## Biaxial strain in the (001) plane as a control on the band gap of GaIn3TeSe3 (Pm)

For GaIn3TeSe3 (Pm), the question is which biaxial strain in the (001) plane yields a band gap of 1.84 eV within 0.02 eV. Calculations with PBE0@PBE, carried out in GPAW, provide the answer. Before these calculations, the crystal structures had been relaxed with r2SCAN+D3(BJ). It should be kept in mind that the calculations were restricted to -2.25, -1.5, -0.75 and 0 %.

At 0 %, the initial run returns 1.52 eV.

Starting from an end setting, the search obtained a value below the target, so only settings on the opposite side remain under consideration. Of these, -1.5 % is taken next and gives 1.85 eV.

The value falls within the tolerance, and the search stops here, having used two runs.